# Finding the strain along [11-20] under uniaxial stress that gives MnCo (R-3m) the uniaxial stress we want

We now use the unnamed code and PBE to find out at what strain along [11-20] under uniaxial stress the uniaxial stress of MnCo (R-3m) comes to −3.452 GPa, allowing a tolerance of 0.700 GPa. We are limited to a fixed set of settings here, namely -2, -1, +1 and +2 %, so no other values can be chosen.

A first run at −2 % returns −7.895 GPa. At the moment the value is too low. It helps to recall that more stretching needs more tensile stress. Following this, we choose +1 %, and the result is 3.533 GPa. Using a linear estimate based on the last two runs, the target should lie at about −0.8 %. We try −1 %, the nearest available setting, which gives −3.801 GPa. That is close enough to the target of −3.452 GPa, and we can stop.